This search aimed to find, among 14 crystals that contain tungsten, one whose volume per atom came within 0.300 Å³ of 13.183 Å³. Each candidate was calculated in turn with MACE-MPA-0 using MACE 0.3.16. The search made use of the mean atomic mass, known for every candidate, as listed in the following table.

| candidate | structure | mean atomic mass (u) |
|---|---|---|
| AlW3 | R-3m | 144.63 |
| W5Mo2N7 | P-6m2 | 86.37 |
| Co2CuW | P3m1 | 91.31 |
| TiW2MoSi8 | P-1 | 61.35 |
| WMo | Amm2 | 139.90 |
| CrGa4Fe2WGe4 | I-42m | 76.41 |
| TaNbW4 | Cmmm | 168.20 |
| TaW3C2N2 | Pmm2 | 98.06 |
| CrWB8 | C2/m | 32.23 |
| W2SiC | Pmm2 | 101.94 |
| AgW4 | I4/mmm | 168.65 |
| Fe3W | Cu3Au type | 87.84 |
| PtIrWMo | Pmm2 | 166.77 |
| W7Mo | Im-3m | 172.85 |

Previous results for crystals that contain tungsten indicated that the mean atomic mass and the volume per atom mostly rose together, with a higher mean atomic mass usually meaning a larger volume per atom. This informed the selection.

Starting with Fe3W, the volume per atom was found to be 11.621 Å³. The result was too low. A candidate with a higher mean atomic mass was therefore chosen, TaW3C2N2 at 98.06 u, and it gave 10.367 Å³. Against the rule of thumb, the result for TaW3C2N2 lay further from the target than before. The mean atomic mass therefore did not account for everything, and the search proceeded. To bring the value up, the search moved to a higher mean atomic mass: AlW3, with 144.63 u, gave 15.704 Å³. This was too high, so a crystal with a lower mean atomic mass was tried next: W2SiC, with a mean atomic mass of 101.94 u. It gave 13.266 Å³. It was thus the crystal the search had aimed at, and no further candidates were examined.